Here is our question. At which pressure does the density of Ti2CS (P6_3/mmc) reach 4.694 g/cm³, within 0.010 g/cm³? We answer it with PBE calculations in ABINIT 10.8.3. Only the following settings can be chosen for a run: 0, 2, 4 and 8 GPa.

Let us start with 0 GPa. The result is 4.637 g/cm³. The current value is too low. Here the physics helps, since pressure raises the density. The next setting is therefore 4 GPa. It gives 4.738 g/cm³.

From the last two runs, a linear estimate gives about 2.3 GPa. The nearest available setting is 2 GPa. It yields 4.689 g/cm³. This result is within the tolerance. No more runs are needed.